The task: find one of 14 crystals that contain phosphorus whose isotopically pure lattice thermal conductivity at 300 K is 48 W/(m K), within 4 W/(m K). We calculate candidates one by one with PET-MAD-S 1.6 in UPET. Earlier calculations give the transverse speed of sound of each candidate. The table lists them.

| candidate | transverse speed of sound (km/s) |
|---|---|
| In5As4P (Imm2) | 2.1 |
| AlInP2 (P-4m2) | 3.2 |
| AlGa4As2P3 (R3m) | 3.2 |
| Al2GaSb2P (Cm) | 2.8 |
| B3SbAsP (P3m1) | 4.7 |
| Ga5As4P (Imm2) | 2.9 |
| Sr2PBr (R-3m) | 2.3 |
| GaB3P4 (P-43m) | 5.7 |
| GaIn6P7 (R3m) | 2.6 |
| Al3GaInP5 (R3m) | 3.7 |
| Al2GaAs2P (I-4m2) | 3.3 |
| Al2GaAsP2 (I-4m2) | 3.7 |
| GaAlP2 (P-4m2) | 3.9 |
| AlGa5As2P4 (P3m1) | 3.3 |

The choice follows a trend from earlier results for crystals that contain phosphorus: a higher transverse speed of sound mostly comes with a higher isotopically pure lattice thermal conductivity at 300 K. Candidate one is AlGa5As2P4. The calculation gives 29 W/(m K). Below the target. Next comes Al3GaInP5, with a higher transverse speed of sound of 3.7 km/s. It gives 35 W/(m K). A straight line through the last two results puts the target at a transverse speed of sound of about 4.6 km/s. B3SbAsP comes nearest among those left, with 4.7 km/s. It gives 179 W/(m K). The result lies above the target. The next candidate needs a lower transverse speed of sound. We take GaAlP2 (3.9 km/s) and get 50 W/(m K). So this crystal is the one we want. The search ends.